Using SIESTA 5.4.2 with LDA, a series of runs is made to locate the thickness of a film with (110) faces at which the band gap of Sr2SeS (P4/mmm) matches 2.46 eV to within 0.01 eV. Each structure had already been relaxed with r2SCAN, and these calculations were performed on the resulting geometries. Runs may be carried out at 6.2, 9.3, 12.4 and 15.5 Å, and at no other settings.

The first run, at 6.2 Å, gives 2.69 eV.

The first run was made at one end of the range of settings, and its value came out too high. Only settings on one side of it therefore remain, so 12.4 Å was run next, giving 2.47 eV. The target is reached to within tolerance, and the search ends.